The task: find the biaxial strain in the (001) plane that gives Si3N4 (I-43d) a band gap of 3.748 eV, within 0.010 eV. We use PBEsol in Quantum ESPRESSO. Only the settings 0, +1, +2 and +3 % are available for a run, and the search stays within them.

The first run, at 0 %, gives 3.945 eV. The search starts at the end of the available range, but the value there is too high. As a result, every remaining candidate lies on one side, and +2 % comes next. It yields 3.749 eV. This lies within the tolerance, so the search stops after two runs.